We seek the share of Ge replaced by Si at which NiPd3Pt2Ge3 (Pm) attains a mean nearest-neighbour distance of 2.3977 Å, within 0.0040 Å, using PBEsol calculations in VASP 6.6.1. Calculations are, however, available only at 0, 33.3, 66.7 and 100 %, so the answer must be drawn from these settings alone.

A first calculation at 33.3 % produces 2.4136 Å. To learn how the value responds, a second calculation is carried out at 66.7 %, the first having come out too high. It yields 2.4048 Å. Taking the last two results to lie on a straight line gives an estimate of about 94 %, and the run is made at the nearest available setting, 100 %. It gives 2.3862 Å. Thus no available setting reproduces the target of 2.3977 Å to within the tolerance. It lies between the values obtained for the adjacent settings 66.7 % and 100 %. The closer is 66.7 %, with 2.4048 Å, and interpolating in a straight line between the two gives about 79 %.

The runs described above are listed in the table below, in the order in which they were carried out.

| share replaced (%) | mean nearest-neighbour distance (Å) |
|---|---|
| 33.3 | 2.4136 |
| 66.7 | 2.4048 |
| 100 | 2.3862 |